This memo describes a search among 11 crystals that contain gallium for a crystal whose effective hole mass is 2.32 mₑ, within 0.03 mₑ. Each candidate is calculated in turn with mBJ in VASP 6.6.1. Before these calculations, the structures were relaxed with PBEsol. The following table gives the band gap of the candidates, based on earlier calculations.

```
candidate           band gap (eV)
Al2GaAsP2 (I-4m2)            2.29
Sc4AlGaN6 (Cm)               1.93
ScGa3O6 (R3)                 5.42
AlGa3In2Sb6 (Cm)             0.63
AlGa2InSb4 (Cm)              0.59
AlGa2N3 (P6_3mc)             3.64
AlGa3In2P6 (Cm)              2.05
AlGaBN3 (P3m1)               4.19
GaIn3Sb3As (Cm)              0.38
Al10GaInN12 (C2/m)           4.65
YSc2GaN4 (I4/mmm)            1.48
```

In earlier results for crystals that contain gallium, the band gap and the effective hole mass mostly rise together, so that a larger band gap tends to mean a larger effective hole mass. The candidates are picked with this in mind. The search begins with AlGa3In2Sb6. Its effective hole mass is 0.14 mₑ. This is too low, so the next candidate has a larger band gap: ScGa3O6, whose band gap is 5.42 eV. It gives 2.30 mₑ. That value is close enough to 2.32 mₑ, so this crystal is the one sought, found after two runs.